**Searching over strain along [0001] under uniaxial stress for a target volume per atom in Fe6Si3Ge2Sn (P3m1)**

The aim here is to find the strain along [0001] under uniaxial stress that gives Fe6Si3Ge2Sn (P3m1) a volume per atom of 14.18 Å³, within 0.01 Å³. I ran the calculations with SevenNet-0 in SevenNet. The available settings are 0, +1.2, +2.4 and +3.6 %. No runs are possible between or beyond these values.

I started at 0 %, which gave 14.04 Å³. The current value is too low. Stretching a crystal usually gives it more volume, so I chose +1.2 % as the next setting. It gave 14.07 Å³. Since the last step helped but fell short, I moved on to +3.6 %, which gave 14.18 Å³. Since this lies within the tolerance, no further runs were needed. The search took three runs in total.